Which of 8 crystals that contain palladium has a Fermi velocity of 3.3 ×10⁵ m/s, to within 0.2 ×10⁵ m/s? Each candidate is calculated in turn with PBE in FLEUR. These calculations start from structures that had already been relaxed with LDA.

Known values of mean atomic mass for the candidates are as follows.

| candidate | structure | mean atomic mass (u) |
|---|---|---|
| Pd3Sn | P-6m2 | 109.49 |
| Ni3Pd | Pmm2 | 70.62 |
| GaNiPd2 | Pmm2 | 85.31 |
| Mn2CoPd | Pmmm | 68.81 |
| AuHgPd2 | Heusler | 152.60 |
| HgPd | P4/mmm | 153.50 |
| FePd | CsCl type | 81.13 |
| ZnNiPd2 | Pmm2 | 84.23 |

The choice is guided by earlier results for crystals that contain palladium: in these, the Fermi velocity is mostly higher where the mean atomic mass is higher.

1. Starting with HgPd, the result is 10.0 ×10⁵ m/s.
2. As the result is too high, the search moves to a lower mean atomic mass, choosing Ni3Pd (70.62 u). This gives 1.8 ×10⁵ m/s.
3. The last two results, joined by a straight line, reach the target at a mean atomic mass of approximately 85.78 u. The next candidate is therefore GaNiPd2 (85.31 u), giving 2.8 ×10⁵ m/s.
4. As the result is too low, the search moves to a higher mean atomic mass, choosing Pd3Sn (109.49 u). This gives 4.0 ×10⁵ m/s.

The search ended without a match. Going by the results so far and the rule that guided the search, the wanted crystal should have a mean atomic mass between 85.31 u and 109.49 u, but none of the untried candidates falls within that range. The closest result was that of GaNiPd2, at 2.8 ×10⁵ m/s.